The effective electron mass of crystals of three elements and the search for a given value

I searched 12 crystals of three elements for an effective electron mass of 0.46 mₑ, allowing 0.02 mₑ. The calculations were made with WC in Elk 10.4.9, one candidate after another. The crystal structures had been relaxed beforehand with PBE. The following table gives the band gap of the candidates, taken from earlier calculations.

| candidate | structure | band gap (eV) |
|---|---|---|
| NaLiS | half-Heusler | 2.935 |
| K3SI | R3 | 1.828 |
| YAlO3 | cubic perovskite | 2.795 |
| ScInN2 | R-3m | 1.812 |
| Sc2GaN3 | P-3m1 | 0.764 |
| Zn2TeSe | P3m1 | 0.315 |
| BaZrO3 | cubic perovskite | 3.094 |
| Li3SI | R3 | 3.419 |
| LiInTe2 | P-4m2 | 0.720 |
| Al4As3P | P-43m | 1.273 |
| Al2CS | R3m | 0.841 |
| KCdF3 | cubic perovskite | 2.973 |

For crystals of three elements, earlier results indicate that the effective electron mass is mostly larger where the band gap is larger. The choice of candidates followed this.

1. The first candidate was Zn2TeSe, for which the effective electron mass came out as 0.06 mₑ.
2. That is too low, so I took a crystal with a larger band gap next: KCdF3, with a band gap of 2.973 eV. It gave 0.45 mₑ.

This is the crystal I was looking for, so the search ends here.